Which of 11 crystals that contain tantalum has a longitudinal speed of sound of 8.848 km/s, within 0.100 km/s? To find out, we calculate the longitudinal speed of sound with LDA in VASP, one candidate at a time.

Earlier calculations already give the volume per atom of each candidate, as listed below.

\begin{tabular}{lrr}
\hline
candidate & structure & volume per atom (Å³) \\
\hline
TiTaGe2 & Amm2 & 15.873 \\
LuTaO4 & I-4m2 & 13.685 \\
LiTaO2 & P6\_3/mmc & 9.172 \\
TaC & zinc blende & 13.582 \\
TaAgO3 & cubic perovskite & 12.118 \\
Li2TaNbN4 & C2/m & 9.976 \\
K2TaNbO6 & P4/mmm & 12.416 \\
TaMnAlIr & F-43m & 13.650 \\
TaNbB2O8 & I-4m2 & 8.670 \\
TiTaW2 & Cmm2 & 15.908 \\
KTaO3 & cubic perovskite & 12.440 \\
\hline
\end{tabular}

For crystals that contain tantalum, earlier results show that volume per atom and longitudinal speed of sound tend to move in opposite directions: a larger volume per atom mostly means a lower longitudinal speed of sound. We use this to pick the next candidate. First up is Li2TaNbN4, and its longitudinal speed of sound is 6.469 km/s. That falls short of the target, which points to a smaller volume per atom. The choice is TaNbB2O8, with a volume per atom of 8.670 Å³, and it comes out at 8.819 km/s. TaNbB2O8 meets the target with 8.819 km/s, after two runs.